Calculations with PBEsol, carried out in VASP, are used to find the biaxial strain in the (100) plane that brings the mean nearest-neighbour distance of GaFe2O4 (Imma) to 1.933 Å, within 0.001 Å. Of all possible settings, only -1, -0.5, 0, +0.5 and +1 % are covered by calculations.

A first calculation at 0 % returns 1.937 Å. Given that stretching a crystal usually moves its atoms apart, and that the present result is too high, the search continues with -1 %. The value there is 1.930 Å. On a straight line through the previous two results the target falls at about -0.57 %. Running at -0.5 %, the nearest setting, gives 1.933 Å. Here the result is close enough to 1.933 Å to fall within the tolerance, which ends the search.